**Finding the pressure that gives Al4C3 (R-3m) a chosen isotopically pure lattice thermal conductivity at 300 K**

The aim is an isotopically pure lattice thermal conductivity at 300 K of 25.88 W/(m K) for Al4C3 (R-3m), within 0.40 W/(m K), and the setting to vary is the pressure. Each run is a PET-OMat-S calculation in UPET 0.3.1. The runs I have available cover 0, 2, 4 and 8 GPa and nothing in between.

The first run, at 0 GPa, gives 23.17 W/(m K). Since the first run sat at the edge of the range and fell short, I can only move in one direction. I take 4 GPa and obtain 26.95 W/(m K).

If the value changed linearly, the target would be reached at about 2.9 GPa. The closest available setting is 2 GPa. It gives 25.17 W/(m K). I cannot reach 25.88 W/(m K) with the settings available. The neighbours 2 GPa and 4 GPa bracket it without either being within the tolerance. My best choice is 2 GPa, with 25.17 W/(m K), and a straight line between the two results suggests about 2.8 GPa.

The next table gathers the runs described so far, listed in the order I ran them.

```
pressure (GPa)  lattice thermal conductivity at 300 K, single isotopes (W/(m K))
0                                                                          23.17
4                                                                          26.95
2                                                                          25.17
```